Among 12 crystals that contain germanium, we look for one with a maximum zone-centre phonon frequency without LO shift within 30 cm⁻¹ of 236 cm⁻¹. Calculations with PET-OMAD-S in UPET 0.3.1 are run for one candidate at a time.

Each candidate's mean atomic mass is already available, as the table shows.

| candidate | mean atomic mass (u) |
|---|---|
| ZrSi2GeO8 (P3) | 29.00 |
| Si3Ge2SnC2 (P3m1) | 46.53 |
| HfPtGe2 (Pmn2_1) | 129.71 |
| Zr3WSi5Ge3 (P2) | 67.99 |
| GeO2 (rutile) | 34.88 |
| Pt3W2Ge (Cm) | 170.92 |
| Si3Ge3Sn2 (Pm) | 67.45 |
| Si7Ge (Amm2) | 33.65 |
| Hf3Si2GeN8 (Pm) | 55.45 |
| Si2GeSb4 (P2_1/m) | 87.98 |
| Mo2Si3Ge (Amm2) | 58.13 |
| LiGaGe (half-Heusler) | 49.76 |

The choice is guided by earlier results for crystals that contain germanium, in which a higher mean atomic mass mostly comes with a lower maximum zone-centre phonon frequency without LO shift.

First, Si3Ge3Sn2 is calculated. The result is 416 cm⁻¹. Since the value is too high, we choose Si2GeSb4, whose mean atomic mass is higher, at 87.98 u. Its result is 342 cm⁻¹. From a straight line through the two latest results, we expect the target near a mean atomic mass of 117.39 u. The nearest remaining candidate is HfPtGe2, with 129.71 u, which gives 235 cm⁻¹. Since this result lies within the tolerance, this crystal is the one sought.